The question here is which share of Sc replaced by Y gives Sc3AlInN5 (Imm2) a lattice parameter b of 4.479 Å, within 0.010 Å. I calculated it with PBEsol in VASP. I have 0, 33.3, 66.7 and 100 % to choose from when setting up runs, and nothing in between.

The first run, at 100 %, gives 4.748 Å. Since the starting setting was already an extreme one and the result was too high, I could only move in one direction. The next run, with 66.7 %, gives 4.668 Å. Right direction, not far enough yet. Next is 0 %, giving 4.477 Å. That is within the tolerance, so the search ends here. For exactly 4.479 Å, interpolation between the runs gives about 0.7 %.